Screening crystals of space group Cmcm for a chosen mean nearest-neighbour distance

This section searches 8 crystals of space group Cmcm for a mean nearest-neighbour distance of 1.9308 Å, within 0.0200 Å. Each candidate is calculated in turn with SevenNet-0 in SevenNet 0.13.0. The table below lists the known mean atomic mass of each candidate.

```
candidate  mean atomic mass (u)
Ir2W                     189.43
Ti2AlO5                   25.34
Sb2O5                     46.22
Si                        28.09
ZnAl2O4                   26.19
AlCoRu                    62.33
CeNiSi2                   63.75
CaSO4                     22.69
```

For crystals of space group Cmcm, earlier results link mean atomic mass and mean nearest-neighbour distance. A higher value of one mostly comes with a higher value of the other. The choice of candidates follows this.

A first calculation for CeNiSi2 yields a mean nearest-neighbour distance of 2.5040 Å. This is above the target. The next crystal is Ti2AlO5, whose mean atomic mass of 25.34 u is lower. It gives 1.8953 Å. The straight line through the last two results points to a mean atomic mass of about 27.58 u. The next candidate is Si, at 28.09 u. Its value is 2.3543 Å. The value is above the target. The next candidate should have a lower mean atomic mass. ZnAl2O4 has 26.19 u, and it gives 1.9289 Å. This value is close enough to the target. No further crystal is checked.